The goal is a maximum zone-centre phonon frequency without LO shift of 1609.42 cm⁻¹ for LiC6 (P6/mmm), give or take 20.00 cm⁻¹. The question is what biaxial strain in the (0001) plane gets there. We use GFN1-xTB calculations in tblite to find out. Runs were possible at a fixed set of settings only. These were -3, -1.5, 0, +1.5 and +3 %.

The first run is at 0 %. It gives 1395.89 cm⁻¹. The result is below the target. We need a second point to learn the direction. At +3 %, we get 1188.28 cm⁻¹.

Draw a straight line through the last two points. It reaches the target near −3.1 %. At −3 %, the nearest option, the result is 1620.85 cm⁻¹. That is within the tolerance, and the search ends.